We are looking among 16 crystals that contain niobium for one with a formation energy of −0.6705 eV/atom, give or take 0.1000 eV/atom. Candidates are calculated one by one with PBEsol in VASP. The mean nearest-neighbour distance for each candidate is already known from earlier calculations:

| candidate | mean nearest-neighbour distance (Å) |
|---|---|
| LiNbBr6 (R-3) | 2.539 |
| Nb4WSi5 (R-3m) | 2.525 |
| Ta3NbB4 (Pm-3m) | 2.283 |
| HfTiNb2O8 (Cmm2) | 2.013 |
| Hf2NbMoO8 (C222) | 2.010 |
| ScNbN2Cl2 (P-6m2) | 2.131 |
| Ba3Zr2NbO9 (P4/mmm) | 2.231 |
| Ca2NbSnO6 (Pmm2) | 2.073 |
| NbVN2 (P321) | 1.996 |
| Ta4NbVN6 (P-6) | 2.061 |
| TaNb4C5 (C2/m) | 2.212 |
| BaSr4Ta2Nb2O15 (P3m1) | 2.061 |
| Ba2TiNbTe6 (P-3m1) | 2.958 |
| NbAlOs2 (Heusler) | 2.672 |
| ZrNbV2Si4 (Pmm2) | 2.512 |
| TiNbCu3 (I4mm) | 2.553 |

Within crystals that contain niobium, the formation energy is mostly higher when the mean nearest-neighbour distance is larger, based on earlier results. We lean on that here.

The first candidate is ScNbN2Cl2, and its formation energy comes out at −1.0654 eV/atom.

Too low. Next is Ba3Zr2NbO9, whose mean nearest-neighbour distance is larger at 2.231 Å, and it gives −3.2729 eV/atom.

That went the wrong way. Ba3Zr2NbO9 does not follow the rule of thumb, which tells us mean nearest-neighbour distance is not all that counts. On with the search. We fell short, so the next pick has a larger mean nearest-neighbour distance. That is NbAlOs2, with 2.672 Å, giving −0.4537 eV/atom.

A straight line through the last two results puts the target at a mean nearest-neighbour distance of about 2.638 Å. Of the crystals left, TiNbCu3 comes nearest, at 2.553 Å, and it gives 0.0168 eV/atom.

TiNbCu3 moved us further from the target, contrary to the rule of thumb. So mean nearest-neighbour distance alone does not decide it, and we continue. Since the value is too high, we try Ta3NbB4, which has a smaller mean nearest-neighbour distance of 2.283 Å. Result: −0.6644 eV/atom.

The search ends here after five runs: Ta3NbB4 gives −0.6644 eV/atom, within tolerance of the target of −0.6705 eV/atom.